The share of In replaced by Sc giving a formation energy of -0.5648 eV/atom ± 0.0100 eV/atom for AlGa4In3As8 (Pm) is sought. Runs are made with HSE06 in VASP. Runs are possible only at the following settings: 0, 33.3, 66.7 and 100 %.

The first run is made at 100 %. Result: -0.6537 eV/atom. With the first value too low and the first setting already at the edge of the range, all remaining candidates lie on one side. The run at 33.3 % followed, giving -0.4959 eV/atom. The last two runs, joined by a straight line, put the target near 62 %. At 66.7 %, the nearest available setting, -0.5695 eV/atom is obtained. The result lies within the tolerance of the target, so the search was ended after three runs.